**Data for Ge2CO2 (I-4m2): band gap against share of Ge replaced by Si**

For Ge2CO2 (I-4m2), the share of Ge replaced by Si is to be found at which the band gap equals 1.891 eV to within 0.070 eV. The question is answered by calculations with rSCAN, using GPAW. Prior to these calculations, all structures were relaxed with PBE+D3(BJ). No settings other than 0, 25, 50, 75 and 100 % were considered in the calculations.

The first run, at 50 %, gives 2.598 eV. This is too high, and the direction cannot be told from one run, so a second run is made at 0 %, giving 1.881 eV. This value lies within the tolerance, so the search was concluded after two runs. By interpolation between the runs, a value of exactly 1.891 eV corresponds to about 0.7 %.